The task is to determine the strain along the line at right angles to a shortest lattice vector under uniaxial stress that brings the electron affinity of GaTe (single layer) to 3.87 eV, allowing a deviation of 0.01 eV. Each run is a PBEsol calculation in VASP 6.6.1. Consider only 0, +1, +2 and +3 %, since runs at any other setting are not possible here.

We begin at 0 % and obtain 3.82 eV. The first value is too low, and it was obtained at an end of the range. Only one direction is left. Setting +1 % gives 3.86 eV. This meets the target of 3.87 eV within the tolerance. The search ends after two runs.